**Finding a crystal with a wanted maximum zone-centre phonon frequency without LO shift among crystals of space group Pm-3m**

This search goes through 11 crystals of space group Pm-3m to find one with a maximum zone-centre phonon frequency without LO shift of 464 cm⁻¹, within 10 cm⁻¹. The maximum zone-centre phonon frequency without LO shift is calculated with PBE in GPAW 26.7.0, one candidate at a time. From earlier calculations we already know the bulk modulus of each candidate. The table lists them.

| candidate | bulk modulus (GPa) |
|---|---|
| Cu4Br3Cl | 52.58 |
| Na4I3Cl | 16.31 |
| LaB6 | 175.03 |
| Rb4Br3Cl | 12.48 |
| Sc3GaC | 101.97 |
| Mg3ZnSe4 | 63.32 |
| K4I3Cl | 11.76 |
| Ag4I3Cl | 36.42 |
| Li4Br3Cl | 27.83 |
| Sc3AlSi | 61.78 |
| Ca3SbN | 57.63 |

What do earlier results for crystals of space group Pm-3m tell us? Mostly, a higher bulk modulus goes together with a higher maximum zone-centre phonon frequency without LO shift, and we will let this guide the choice.

As a first try, Cu4Br3Cl gives 139 cm⁻¹.

That falls short, so the next candidate is Sc3GaC, with a higher bulk modulus of 101.97 GPa. Its result is 469 cm⁻¹.

Here we have found the crystal we wanted, after two runs.